# Searching crystals that contain antimony for a target transverse speed of sound

Among 15 crystals that contain antimony, we look for a transverse speed of sound of 3.0 km/s, within 0.1 km/s. One candidate at a time, PET-OMAD-S calculations in UPET give the transverse speed of sound.

For each candidate, we already know the volume per atom from previous calculations. The table collects these values.

```
candidate             volume per atom (Å³)
In3CuSb2Te2 (P-4m2)                 32.125
AlInSbN (P3m1)                      21.392
YNiSb (half-Heusler)                20.553
Al2GaIn2Sb5 (Cm)                    31.046
Al2Ga2SbN3 (Cm)                     16.234
AlInSbAs (P3m1)                     28.599
Al2Ga2SbAs3 (Pmm2)                  24.219
In3SbAs2 (P3m1)                     30.315
Sc4SbP3 (Pm-3m)                     19.782
InBSb2 (P-4m2)                      25.218
In8SbAs4P3 (R3m)                    27.890
Al2SbAs (P3m1)                      25.907
GaInSb2 (Ima2)                      31.545
GaInSbP (Pmm2)                      26.774
Sn4Sb3As (Pm-3m)                    27.018
```

For crystals that contain antimony, earlier results link a larger volume per atom to a lower transverse speed of sound in most cases, and we pick candidates accordingly.

Our first calculation, for AlInSbAs, yields 2.3 km/s. Too low, so we pick AlInSbN, with a smaller volume per atom of 21.392 Å³, and get 1.7 km/s. For AlInSbN, the value goes the wrong way, which shows that the volume per atom is not all that counts. Since the value is too low, we try Al2Ga2SbN3, which has a smaller volume per atom (16.234 Å³). It gives 3.0 km/s. That makes this crystal the one we want, and we stop here.